## Setting the volume per atom of Sr2ZrRuO6 (P4/mmm) by adjusting the pressure

Problem: find the pressure for which the volume per atom of Sr2ZrRuO6 (P4/mmm) is 13.2 Å³, within 0.1 Å³. Method: calculations with PBE, carried out in VASP. We are restricted to runs at 0, 2, 4 and 8 GPa.

We start at 0 GPa. The result is 13.6 Å³. It is known that pressure lowers the volume per atom. Since the value so far is too high, this points the search toward 4 GPa, and that setting gives 13.2 Å³. No more runs are needed, since this result is within the tolerance of the target.